Finding the strain along [0001] under uniaxial stress that gives LaLuO3 (P3m1) a chosen volume per atom

We want the volume per atom of LaLuO3 (P3m1) to equal 14.259 Å³, within 0.010 Å³. The setting we vary is the strain along [0001] under uniaxial stress. Each run is a PBEsol calculation in VASP 6.6.1. Only the following settings can be chosen for a run: -1, 0, +1 and +2 %.

Let us start with +1 %. The result is 14.362 Å³. The current value is too high. Here the physics helps, since stretching a crystal usually gives it more volume. The next setting is therefore 0 %. It gives 14.286 Å³. The last step went the right way. It did not go far enough. So we continue to -1 %, which gives 14.213 Å³. We are left with two neighbouring settings, -1 % and 0 %. Their results enclose the target, 14.259 Å³. Still, neither is close enough. The best we have is 0 %, which gives 14.286 Å³. A linear estimate puts the target at about -0.4 %.